# The density of Zr4Al3C6 (P6_3/mmc) as a function of strain along [11-20] under uniaxial stress

Calculations with r2SCAN in VASP were used to determine the strain along [11-20] under uniaxial stress for which Zr4Al3C6 (P6_3/mmc) reaches a density of 5.394 g/cm³, within 0.005 g/cm³. Calculations are available only at -1, 0, +1 and +2 %, so the answer is limited to these settings.

A first calculation at 0 % yields 5.363 g/cm³. So far the result is too low. Because stretching a crystal usually lowers its density, the search continued with -1 % and obtained 5.395 g/cm³. The target, 5.394 g/cm³, is thus reached within the tolerance after two runs, and the search ends. An interpolation between the runs puts the point of exactly 5.394 g/cm³ near -0.97 %.